At which biaxial strain in the (0001) plane does the volume per atom of AlGa2InO6 (R3) reach 10.554 Å³, within 0.010 Å³? Calculations with MACE-MPA-0 in MACE answer this. Calculations are available only at -0.75, 0, +0.75 and +1.5 %.

The search begins at 0 %, giving 10.348 Å³.

With the value too low and given that stretching a crystal usually gives it more volume, the next run uses +1.5 %. It gives 10.549 Å³.

With 10.549 Å³ at +1.5 %, the target is reached after two runs.